Matching a target electronic permittivity within a set of crystals that contain lithium

Which of 12 crystals that contain lithium has an electronic permittivity of 2.216, within 0.200? The electronic permittivity is calculated with PBE in VASP for one candidate at a time.

For each candidate, the band gap is already available from earlier calculations. Values are listed below.

| candidate | structure | band gap (eV) |
|---|---|---|
| LiScO2 | P-6m2 | 3.00 |
| LiAsO3 | R-3 | 3.39 |
| SrLi4S2Br2 | P4/mmm | 2.66 |
| LiAgH2 | Pmn2_1 | 1.75 |
| LiAgF2 | Pmn2_1 | 1.24 |
| SrLi3AlTe4 | P-43m | 1.43 |
| Li5CuSO2 | P4/mmm | 2.40 |
| Na3LiBrCl3 | R3m | 4.53 |
| Li2ClF | P4/mmm | 6.62 |
| LiZnP | half-Heusler | 1.34 |
| Cs2LiLaI6 | Fm-3m | 3.01 |
| LiTaO3 | R-3c | 3.21 |

The choice relies on earlier results for crystals that contain lithium: where the band gap is larger, the electronic permittivity is mostly lower.

1. SrLi3AlTe4 is calculated first: 5.624.
2. Too high. Next is LiAsO3, with the larger band gap of 3.39 eV, giving 3.610.
3. The last two results, joined by a straight line, place the target near a band gap of 4.75 eV. Na3LiBrCl3, with 4.53 eV, is closest of those left. Result: 2.229.

This crystal is the one sought. Search complete.